Take SiO2 (I4_1/amd). Which strain along [001] under uniaxial stress gives it a band gap of 9.47 eV, to within 0.01 eV? We'll find out by running GLLB-SC in GPAW 26.7.0. The structures weren't relaxed with the same method. That was done beforehand with PBEsol. Runs are possible at -2, -1, 0, +1 and +2 %. That's the full list.

Let's begin at 0 %. We get 9.61 eV. The value is too high. To see which way it moves, we need a second run. At +2 % it's 9.47 eV. That is within the tolerance. We stop here.